We want the lattice parameter a of Al4As3P (Amm2) at 3.8749 Å, within 0.0050 Å, and need the share of As replaced by C that gets us there. Method: PBEsol, program: the unnamed code. The available settings are limited to 0, 5.56, 8.33 and 16.67 %, and the answer must be sought among these.

The first run, at 5.56 %, gives 3.9394 Å. Above target. A second run at 0 % should show the direction. It gives 3.9783 Å.

The linear estimate says about 14.8 %. We ran the nearest available setting, 16.67 %, and got 3.8741 Å. Close enough to 3.8749 Å, so we're done.